The aim is to find the pressure at which GaSn3 (Fm-3m) attains a volume per atom of 24.17 Å³, to within 0.10 Å³. Calculations with CHGNet 0.3.0 in the chgnet package provide the answer. Only the settings 0, 1.5, 3 and 6 GPa enter the calculations, so the answer must come from among them.

The search starts at 0 GPa, where the result is 25.59 Å³. The search now has a value that is too high. Because pressure lowers the volume per atom, it turns to 3 GPa, and this run produces 24.11 Å³. With this result inside the tolerance, the search concludes. Between the runs, an interpolation places the exact value of 24.17 Å³ at about 2.88 GPa.